Screening crystals of space group P3m1 that contain sulfur for a target density

A density of 5.12 g/cm³, with a tolerance of 0.04 g/cm³, is to be found among 13 crystals of space group P3m1 that contain sulfur. Each candidate is calculated separately with PBE+D3 in CP2K 2026.2.

Already known for each candidate is the mean atomic mass, as listed here:

| candidate | mean atomic mass (u) |
|---|---|
| Zn2SeS | 60.4 |
| Al4TeSeS2 | 47.3 |
| Zn5CdS6 | 52.6 |
| Sn4SeS7 | 64.9 |
| Cd2Hg2TeS3 | 106.2 |
| GeSeS | 61.2 |
| Zn5PbS6 | 60.5 |
| Cd2SeS | 84.0 |
| Sn3Te2S4 | 82.2 |
| Zn5SnS6 | 53.2 |
| GaIn2SeS3 | 67.8 |
| Sn3SeS5 | 66.2 |
| Zn4TeSe2S | 72.4 |

Previous results on crystals of space group P3m1 that contain sulfur were used as a guide. For these, a higher mean atomic mass has mostly been accompanied by a higher density.

Cd2SeS was calculated first and gives 5.18 g/cm³.

The value is too high. A candidate with a lower mean atomic mass, Sn3Te2S4 at 82.2 u, was calculated next and yields 5.19 g/cm³.

The result for Sn3Te2S4 moved away from the target, against the rule of thumb, so mean atomic mass is evidently not all that matters. The search is continued. To bring the result down, Zn4TeSe2S was tried, having a lower mean atomic mass of 72.4 u. It gives 5.12 g/cm³.

With the target of 5.12 g/cm³ matched within tolerance, the search ends at this crystal after three runs.